## The strain along [111] under uniaxial stress at which Ni3Ge (Cu3Au type) reaches a given minimum optical phonon frequency

To find the strain along [111] under uniaxial stress at which Ni3Ge (Cu3Au type) has a minimum optical phonon frequency of 166.44 cm⁻¹ (within 0.60 cm⁻¹), calculations were run with r2SCAN using VASP. Calculations exist at -0.8, 0, +0.8 and +1.6 %. Settings in between were not run.

The search starts at 0 %, where the result is 171.81 cm⁻¹.

The value is above the target, and a single run does not show the direction to take. A second run at +0.8 % gives 166.79 cm⁻¹.

Since this falls within the tolerance, the search is complete.